Log: Fermi velocity of ZrN (rock salt) as a function of biaxial strain in the (110) plane

Goal: a Fermi velocity of 10.016 ×10⁵ m/s for ZrN (rock salt), within 0.020 ×10⁵ m/s, by tuning the biaxial strain in the (110) plane. Calculations: PBEsol in the unnamed plane-wave code. For this, I am restricted to runs at 0, +1.5, +3 and +4.5 %.

Starting at 0 %, I get 10.303 ×10⁵ m/s. My starting point was already at the end of the range, and the result there was too high. That leaves only one direction to go, so the next run was +3 %, which gave 9.980 ×10⁵ m/s. Target bracketed by 0 % and +3 %. Next run at +1.5 %, in between: 10.024 ×10⁵ m/s. That matches 10.016 ×10⁵ m/s within tolerance. Done.